The biaxial strain in the (010) plane is sought at which the in-plane stress of LiTl2Bi3Se6 (C2/m) reaches 0.9 GPa, within 0.1 GPa. This is answered by calculations with PBE in GPAW 26.7.0. The runs are limited to -1.5, -0.75, +0.75 and +1.5 %.

The first run is made at +0.75 %. It gives 0.5 GPa.
The present value is too low. The side to search is set by a known relation: more stretching needs more tensile stress. Accordingly +1.5 % is used. It yields 0.9 GPa.
This is within the tolerance, and the search ends.